### Crystals of space group Cm screened for a target band gap

This search covers 11 crystals of space group Cm. The goal is a band gap of 0.98 eV, within 0.06 eV. Candidates are calculated one at a time with r2SCAN+D4 in VASP. Structure relaxation was done separately, with r2SCAN. We already have the mean atomic mass of each candidate. The table shows these values.

| candidate | mean atomic mass (u) |
|---|---|
| Al3SbAs2 | 58.8 |
| MgAu2SiSe3S | 89.4 |
| Ga3SbAs2 | 80.1 |
| Zn2Cd9HgS12 | 72.0 |
| Al2GaCd3As3Se3 | 76.9 |
| Cd5Te3Se2 | 110.3 |
| ZnCd9Hg2S12 | 77.6 |
| Hg5Te3Se2 | 154.4 |
| ZnCd3S4 | 66.4 |
| ZnCd2Hg3Te3S3 | 114.2 |
| Zn5Te3Se2 | 86.8 |

For crystals of space group Cm, earlier results link two properties. A higher mean atomic mass mostly comes with a smaller band gap. We pick candidates with this in mind. We begin with Hg5Te3Se2, which gives 0.00 eV. Too low. We move to a lower mean atomic mass and choose Cd5Te3Se2 (110.3 u). The result is 0.96 eV. The value agrees with 0.98 eV within the tolerance. So this crystal is the one we wanted.